We search for the biaxial strain in the (001) plane that gives AlGa2N3 (Cm) a minimum direct gap of 2.36 eV within 0.01 eV. The minimum direct gap is calculated with PBE in VASP. Only the settings -0.75, 0, +0.75 and +1.5 % are available for calculation.

The first run, at 0 %, gives 2.42 eV. This value is too high. One run does not show which way to move, so a second run is made at +0.75 %. It gives 2.36 eV. The deviation from 2.36 eV is within the tolerance. In total, the search took two runs.